# Screening crystals of space group Cm that contain aluminium for density of states near the Fermi level

The aim is a crystal among 11 crystals of space group Cm that contain aluminium whose density of states near the Fermi level is 0.530 states/eV per atom, within 0.010 states/eV per atom. The density of states near the Fermi level is obtained with PBEsol in SIESTA for one candidate after another.

Earlier calculations give the mean nearest-neighbour distance for every candidate, as listed below.

| candidate | mean nearest-neighbour distance (Å) |
|---|---|
| Al3AgSn | 2.818 |
| AlGa3InAs4N | 2.296 |
| AlGa3AsPN2 | 2.079 |
| AlGa3Sb2N2 | 2.152 |
| Al3CuAg | 2.643 |
| AlGaAsN | 2.079 |
| Al5Ni2Cu2Rh | 2.429 |
| BaMg2Al2 | 2.919 |
| AlGaIn2AsN3 | 2.074 |
| SrMg2Al2 | 2.875 |
| CaMg2Al2 | 2.826 |

Earlier results for crystals of space group Cm that contain aluminium show that those with a larger mean nearest-neighbour distance mostly have a higher density of states near the Fermi level. This trend guided the choice of candidates. For AlGa3InAs4N, the first candidate, the density of states near the Fermi level comes out as 0.044 states/eV per atom. Too low, so the search moves to a larger mean nearest-neighbour distance. BaMg2Al2, with 2.919 Å, gives 0.527 states/eV per atom. This is the crystal that was looked for, and the search ends.